Among 10 crystals of space group P2_1/c that contain sulfur, I looked for one with a formation energy of -0.53 eV/atom (within 0.05 eV/atom), calculating the candidates one after another with PBEsol in VASP 6.6.1.

The mean atomic mass is already known for every candidate and is listed below.

```
candidate  mean atomic mass (u)
Ca2ZrSnS6                 48.25
ZnCuS4                    42.86
PdSeS                     72.48
TiNbS4                    44.84
Au2BiS3                  116.52
MnRhS4                    47.68
CsHSO4                    32.85
RuSbS                     84.96
FeSbS                     69.89
Ag2BiS3                   86.82
```

The choice of candidates is guided by earlier results for crystals of space group P2_1/c that contain sulfur, in which a higher mean atomic mass has mostly gone together with a higher formation energy.

1. The first candidate is Ag2BiS3, and its formation energy comes out at -0.15 eV/atom.
2. That is too high, so the next candidate should have a mean atomic mass that is lower: PdSeS, with 72.48 u. It gives -0.29 eV/atom.
3. The last two results, joined by a straight line, suggest a mean atomic mass of about 47.90 u. That makes MnRhS4 the next choice, with 47.68 u, and it returns -0.70 eV/atom.
4. Following a linear estimate based on the last two results, a mean atomic mass near 57.96 u should hit the target. Among the candidates left, Ca2ZrSnS6 (48.25 u) is nearest and gives -1.42 eV/atom.
5. The result for Ca2ZrSnS6 moved away from the target, against the rule of thumb, so the mean atomic mass is evidently not all that matters. The search continues regardless. As the result lies below the target, the search continues with FeSbS, where the mean atomic mass is higher at 69.89 u, and obtains -0.51 eV/atom.

Since this meets the target value -0.53 eV/atom, the search is finished.